At which biaxial strain in the (001) plane does the mean nearest-neighbour distance of Zr2HfTiO8 (I-42m) reach 2.0035 Å, within 0.0010 Å? To answer this, calculations with PBEsol+U in SIESTA are run at several settings. In answering it, we can draw only on calculations at 0, +0.75, +1.5 and +2.25 %, the settings at which runs are possible.

At 0 %, the initial run gives a value of 1.9965 Å. The result up to this point is too low. It is known that stretching a crystal usually moves its atoms apart, so the setting has to be shifted accordingly, and with +1.5 % the calculation gives 2.0101 Å. The linear estimate based on the two most recent runs is about +0.77 %. Since +0.75 % is the nearest setting available, we calculate there and find 2.0038 Å. The result is close enough to the target value of 2.0035 Å to fall within the tolerance, and the search is complete after three runs.